Starting from 10 crystals of space group P4/mmm, candidates were calculated one by one with PBEsol in the unnamed plane-wave code to find one with a Drude plasma energy of 6.5 eV, within 0.2 eV.

Before the search, the Fermi velocity of each candidate was already known from earlier calculations:

```
candidate  mean Fermi velocity (×10⁵ m/s)
In2Ni                               7.271
Ti2CuW                              3.319
AlNi2Cu                             4.478
ZrTaC2                              7.520
Co2RuMo                             3.294
CuW                                 5.015
ZrVGe2                              2.535
PtWMo2                              6.057
La2CuAg                             3.797
AlCu                                9.039
```

Among crystals of space group P4/mmm, a higher Fermi velocity mostly went with a higher Drude plasma energy in earlier results, and the search made use of this. First, AlCu was calculated, giving 7.9 eV. The result was above the target, and the next candidate was chosen with a lower Fermi velocity. This was In2Ni (7.271 ×10⁵ m/s), which gave 6.6 eV. With this, the crystal matching 6.5 eV had been found, after two runs.